This section seeks the pressure that brings the change in volume per atom of CuBiSeO (P4/nmm) to -4.9 %, within 0.3 %. The calculations are done with PBEsol in VASP 6.6.1. Within this work, runs are possible at 2.5, 5, 7.5 and 10 GPa and at no other settings.

At 7.5 GPa, the first run yields -7.0 %. Since the value is too low and one run alone cannot show the direction, a second run follows at 2.5 GPa, giving -2.7 %.

Linear estimation from the last two runs gives about 5.1 GPa. Of the available settings, 5 GPa lies nearest, and it yields -5.0 %. Since this result is close enough to the target of -4.9 %, the search ends.